The question is: what share of C replaced by P brings the lattice parameter c of MgAl2C2 (P-3m1) to 5.9311 Å, to within 0.0200 Å? The calculations use PBEsol in Quantum ESPRESSO 7.5. For this question, the set of allowed settings is fixed: 0, 8.33, 16.67 and 25 %.

The first run, at 16.67 %, gives 5.9592 Å. Too high. A single run does not say which way to change the setting, so the next run is at 8.33 %. It gives 5.8790 Å. The target of 5.9311 Å lies between the results of 8.33 % and 16.67 %. These two settings are neighbours, so there is nothing left to try between them, and neither result is within the tolerance. The closer result belongs to 16.67 %, at 5.9592 Å. By linear interpolation, the target would be reached at about 13.7 %.